Which biaxial strain in the (001) plane brings the maximum zone-centre phonon frequency without LO shift of ZnHgTeS (Pmm2) to 240.6 cm⁻¹, within 0.7 cm⁻¹? PET-OMat-S+D3(BJ) calculations in UPET are made at several settings to find out. Runs are available only at -0.8, 0, +0.8 and +1.6 %.

A first calculation at 0 % yields 245.0 cm⁻¹. Since the value is too high and its trend unknown, the next run goes to +0.8 % and gives 240.8 cm⁻¹. This meets the target of 240.6 cm⁻¹ within the tolerance, and the search stops after two runs.